This entry records a search for the pressure at which HfSn3O8 (P-4m2) has a lattice parameter c of 10.3972 Å, to within 0.0300 Å. All runs use PET-OMat-S in UPET 0.3.1. The accessible settings are limited to 0, 4, 8 and 16 GPa, and the answer is therefore confined to these values.

The initial run at 0 GPa returned 10.9313 Å. It is known that pressure usually shortens the lattice parameters. As the present value is too high, the search moved to 4 GPa, which gave 10.7585 Å.

According to a linear estimate based on the last two runs, the target lies at about 12.4 GPa. The nearest possible setting is 16 GPa, and it gave 10.3942 Å. The result agrees with the target of 10.3972 Å within the tolerance, so no further runs are needed. The search took three runs.